Using PBE in GPAW 26.7.0, we seek the pressure for which the lattice parameter a of CaGa5 (F-43m) comes to 7.879 Å, allowing a tolerance of 0.005 Å. Only the settings 0, 0.5, 1 and 2 GPa were available for the calculations, and any answer must be drawn from them.

The first run, at 0 GPa, gives 7.934 Å. The value so far was too high. Because pressure usually shortens the lattice parameters, the next run used 1 GPa, which gave 7.881 Å. The result falls within the tolerance, which ends the search after two runs.